**Finding the biaxial strain in the (11-20) plane that gives Ru6WMo (P-6m2) the wanted density**

The target was a density of 12.94 g/cm³ for Ru6WMo (P-6m2), with a tolerance of 0.03 g/cm³, and the setting to find was the biaxial strain in the (11-20) plane. All runs used MACE-MPA-0 in MACE. I was limited to runs at -4.5, -3, -1.5 and 0 %, so no intermediate settings were tried.

The first run, at -3 %, gave 13.13 g/cm³.

Since stretching a crystal usually lowers its density and the current value was too high, the next run went to -1.5 %. That run gave 12.93 g/cm³. The result was within the tolerance, which ended the search after two runs.